Which of 12 crystals that contain sulfur has a maximum zone-centre phonon frequency without LO shift of 391.0 cm⁻¹, within 6.0 cm⁻¹? We calculate the maximum zone-centre phonon frequency without LO shift one candidate at a time with PBEsol in VASP.

The table shows the volume per atom of every candidate, taken from earlier calculations.

| candidate | structure | volume per atom (Å³) |
|---|---|---|
| PbSnS2 | Pmm2 | 24.9 |
| Mg3ZnS4 | R-3m | 17.0 |
| LuTaS4 | P-4m2 | 19.8 |
| Mg2Zn3TeS4 | R3m | 22.2 |
| CaZn2SeS2 | P3m1 | 23.6 |
| BeAg2GeS4 | I-42m | 19.2 |
| CsKMgS2 | P-4m2 | 29.8 |
| Zn2Cd2SeS3 | P3m1 | 22.7 |
| Zn3CdSe2S2 | R3m | 22.2 |
| Ti2Ni3S2 | R-3m | 13.0 |
| Ag2S | Cmcm | 19.4 |
| HgSnS2 | P-4m2 | 29.1 |

The search relies on earlier results for crystals that contain sulfur, in which a larger volume per atom mostly comes with a lower maximum zone-centre phonon frequency without LO shift.

For Zn3CdSe2S2, the first candidate, we get 331.4 cm⁻¹.

The result is too low, so we move to a crystal with a smaller volume per atom: Ag2S, with 19.4 Å³. It gives 293.7 cm⁻¹.

Against the rule of thumb, Ag2S takes us further from the target. The volume per atom is clearly not all that counts, and we go on. We are below the target and move to a smaller volume per atom: Ti2Ni3S2, at 13.0 Å³, yields 395.1 cm⁻¹.

With this result the crystal matches 391.0 cm⁻¹, and the search stops after three runs.